The question: which of 14 crystals of space group Imm2 has a maximum zone-centre phonon frequency without LO shift of 163 cm⁻¹, within 20 cm⁻¹? We calculate the maximum zone-centre phonon frequency without LO shift with MACE-MPA-0 in MACE, one candidate at a time.

Earlier calculations give us the mean nearest-neighbour distance of every candidate, listed below.

| candidate | mean nearest-neighbour distance (Å) |
|---|---|
| MnZn2Te3 | 2.703 |
| YScGaN3 | 2.211 |
| CoNiIrSi6 | 2.342 |
| Sr2IrS2O2 | 2.279 |
| TiTaWC3 | 2.166 |
| Zn3Te2Se | 2.558 |
| Zn7SeS6 | 2.366 |
| HfTiMoO6 | 2.138 |
| Al3Ga2AsP4 | 2.390 |
| Al3As2P | 2.410 |
| Al4GaAs5 | 2.475 |
| PtWSe2S2 | 2.434 |
| ZnCdHgTe3 | 2.790 |
| In3SbPN | 2.455 |

Earlier results give a guide for crystals of space group Imm2: when the mean nearest-neighbour distance is larger, the maximum zone-centre phonon frequency without LO shift is mostly lower. We begin with Al4GaAs5, which gives 338 cm⁻¹. Above the target, so we choose MnZn2Te3, whose mean nearest-neighbour distance of 2.703 Å is larger, and obtain 181 cm⁻¹. This is the crystal we were looking for, found after two runs.